At which pressure does the volume per atom of W4TeSe4S3 (P3m1) come to 19.41 Å³, within 0.03 Å³? Calculations with PET-OMat-S+D3(BJ) in UPET give the answer. Results can be looked up for the settings 0, 0.5, 1, 1.5 and 2 GPa, but not for any intermediate setting.

The first run, at 2 GPa, gives 18.91 Å³.

Given that the value is too low and that pressure lowers the volume per atom, the appropriate next setting is 1 GPa. It yields 19.21 Å³.

A straight line through the two latest points meets the target at roughly 0.33 GPa, so the next run is at the nearest available setting, 0.5 GPa. It yields 19.39 Å³.

That is close enough to the target of 19.41 Å³, and the search ends after three runs.

All runs mentioned above appear in the table below, listed in the order in which they were made.

```
pressure (GPa)  volume per atom (Å³)
2                              18.91
1                              19.21
0.5                            19.39
```